**Finding the pressure that gives ScInO3 (R3c) the minimum direct gap we want**

The question here is simple: which pressure gives ScInO3 (R3c) a minimum direct gap of 4.682 eV, to within 0.020 eV? We answer it step by step with HSE06 calculations in VASP. A separate method, PBEsol, was used to relax the crystal structures before these calculations were run. We are limited to a fixed set of settings here, namely 0, 3, 6, 9 and 12 GPa, so no other values can be chosen.

At 9 GPa, the first run comes out at 4.727 eV.

That is too high, and a single run cannot tell us which way to go, so we make a second run at 12 GPa. It gives 4.811 eV.

The last two runs define a straight line, which crosses the target near 7.4 GPa. The closest setting on offer is 6 GPa. It gives 4.636 eV.

Between the neighbouring settings 6 GPa and 9 GPa, the result passes the target of 4.682 eV, yet neither lands within the tolerance. The search therefore ends without a match. The nearest result is 4.727 eV, for 9 GPa, and interpolating in a straight line puts the target at about 7.5 GPa.